At what biaxial strain in the (001) plane does the maximum atomic spin moment of Ta2NbVS8 (Pmmm) come to 0.087 μB, within 0.030 μB? This is answered by calculations with PBEsol, carried out in Quantum ESPRESSO. The data set contains runs for -3, -2, -1 and 0 %, and for no other settings.

The first setting tried is 0 %, and the result is 0.739 μB. The first run used a setting at one end of the available range, and its value came out too high. Only settings on one side of it remain, so the next run uses −1 %. It gives 0.523 μB. Drawing a straight line through the last two results puts the target near −3.0 %. The closest setting that can be used is −3 %, and it gives 0.070 μB. The target is met at −3 %, with a result of 0.070 μB. This took three runs.